Worked example: finding the pressure at which CsF (rock salt) reaches a chosen heat capacity at 300 K

In this exercise we ask at which pressure the heat capacity at 300 K of CsF (rock salt) reaches 25.16 J/(K·mol of atoms), within 0.05 J/(K·mol of atoms). We answer it with PBEsol calculations in VASP. For this exercise, a calculation can be done at 0, 1, 2 and 3 GPa, but not in between or beyond these values.

At 0 GPa, the first calculation gives 25.68 J/(K·mol of atoms). We began at one end of the range and got a value above the target. The search can only continue in one direction now. Trying 1 GPa gives 25.19 J/(K·mol of atoms). This is within the tolerance, so the search ends here.